At which biaxial strain in the (10-10) plane does the lattice thermal conductivity at 300 K of MgCO3 (R-3c) come to 14.62 W/(m K), within 0.20 W/(m K)? We settle this by calculations with PBEsol in VASP 6.6.1. Calculations are available only at the following settings: -0.8, 0, +0.8 and +1.6 %.

Starting at 0 %, the result is 15.89 W/(m K).
Being above the target, this result calls for a second run to find the trend. At +0.8 % we obtain 14.57 W/(m K).
This is close enough to 14.62 W/(m K) to end the search, which took two runs in total.
For reference, an interpolation between the runs gives about +0.770 % for exactly 14.62 W/(m K).